Question: which of the 14 crystals that contain gallium has a band gap of 1.956 eV, within 0.100 eV? I calculate the band gap with HISS in the unnamed plane-wave code, one candidate at a time. I collect the volume per atom of each candidate from earlier calculations in the table below.

```
candidate	volume per atom (Å³)
GaAgO2 (R-3m)	11.839
AlGaAu2O4 (R-3m)	11.434
Mg2GaAgTe4 (I-42m)	32.025
GaCdBiTe (R3m)	32.944
Ga2Ag2TeSe3 (C2)	26.096
AlGa2Ag3O6 (C2/m)	11.527
Ga2O3 (C2/m)	10.332
Al2Ga4Sb3P3 (P3m1)	24.208
Al2GaCd3Bi3Te3 (Cm)	32.956
Ga2CuAgTe2Se2 (C2)	25.983
AlGa2Cd3Bi3Te3 (Cm)	32.945
Ga2TeSeS (Cc)	27.301
Ga2PN (P4/mmm)	12.951
Ga2AsN (Cm)	15.890
```

Among crystals that contain gallium, a larger volume per atom has mostly gone with a smaller band gap in earlier results, so I let the volume per atom guide my choice.

Run 1 is Al2GaCd3Bi3Te3, giving 0.548 eV.

Too low. I switch to a smaller volume per atom, choosing Al2Ga4Sb3P3 at 24.208 Å³: 0.518 eV.

Al2Ga4Sb3P3 does not follow the guide: its result is further off. So volume per atom is not the only thing that matters, and I continue. Since the value is too low, I pick Ga2AsN, whose volume per atom is smaller at 15.890 Å³. Result: 1.911 eV.

It matches 1.956 eV within the tolerance, so this is the crystal I wanted.